To find a crystal among 10 crystals of space group Pm that contain nitrogen whose band gap is 0.5 eV, within 0.1 eV, we run PBEsol calculations in GPAW for one candidate at a time. These calculations start from structures previously relaxed with r2SCAN.

The following table gives the known mean atomic mass for every candidate.

```
candidate      mean atomic mass (u)
Sc3Ga2In2AsN8                    43
In3BN4                           51
Si3Ge3N8                         30
Al4SbPN2                         36
YScAlN3                          34
Hf3Ge3N8                         62
NbW2CN2                          83
Sc3In2As3N8                      44
Si2SnN4                          33
Si5GeN8                          23
```

Earlier results for crystals of space group Pm that contain nitrogen show that those with a higher mean atomic mass mostly have a smaller band gap. This guides the choice of the next candidate.

The first candidate is Sc3Ga2In2AsN8, and its band gap comes out as 0.0 eV.

The result is too low. Following the rule of thumb, we pick YScAlN3, which has a lower mean atomic mass of 34 u, and obtain 0.5 eV.

That settles the search: this crystal is the one that was looked for.